Among 8 bismuth-doped crystals that contain sulfur, we want one with a maximum gap near the Fermi level of 0.587 eV, accepting a deviation of up to 0.030 eV. The candidates are run one by one with PBE in Quantum ESPRESSO. Below are the values of distance to the site's neighbours for all candidates, as obtained in earlier calculations.

| candidate | crystal structure | defect | mean distance to neighbours (Å) |
|---|---|---|---|
| Cd6SeS5 | P3m1 | Bi-doped, cell of 36 atoms | 2.819 |
| Rb2TeS | P3 | Bi-doped, cell of 36 atoms | 2.568 |
| K2S | antifluorite | Bi-doped, cell of 24 atoms | 3.488 |
| SnS2 | Fd-3m | Bi-doped, cell of 24 atoms | 2.758 |
| CdSnS3 | R-3 | Bi-doped, cell of 30 atoms | 2.784 |
| MoS2 | – | Bi-doped, sheet, cell of 36 atoms | 2.702 |
| Sr4Se3S | R-3m | Bi-doped, cell of 32 atoms | 3.250 |
| Sn3Se4S2 | – | Bi-doped, sheet, cell of 27 atoms | 2.813 |

We let earlier results guide the search. For bismuth-doped crystals that contain sulfur, those with a larger distance to the site's neighbours have mostly shown a larger maximum gap near the Fermi level. Our first calculation was for Bi-doped Cd6SeS5. Its maximum gap near the Fermi level is 1.106 eV. Since the value is too high, we picked Bi-doped Rb2TeS, which has a smaller distance to the site's neighbours of 2.568 Å. The result is 0.372 eV. The last two results define a straight line that reaches the target at a distance to the site's neighbours of about 2.642 Å. Among those left, Bi-doped MoS2 is closest (2.702 Å), and its result is 0.572 eV. The result lies close enough to 0.587 eV, which makes this crystal the one we wanted. The search ended after three runs.